## Dependence of the mean nearest-neighbour distance of ZrTiPtS6 (single layer) on biaxial strain in its plane

Calculations with r2SCAN in VASP are used to identify the biaxial strain in its plane that brings the mean nearest-neighbour distance of ZrTiPtS6 (single layer) to 2.4464 Å, within 0.0006 Å. Results can be obtained at 0, +0.75, +1.5 and +3 %, and at no other settings.

A first calculation is carried out at +1.5 % and returns 2.4404 Å. It is known that stretching a crystal usually moves its atoms apart. As the value at this stage is too low, the search proceeds to +3 %, which gives 2.4461 Å. The value falls within the accepted tolerance, which brings the search to an end after two runs.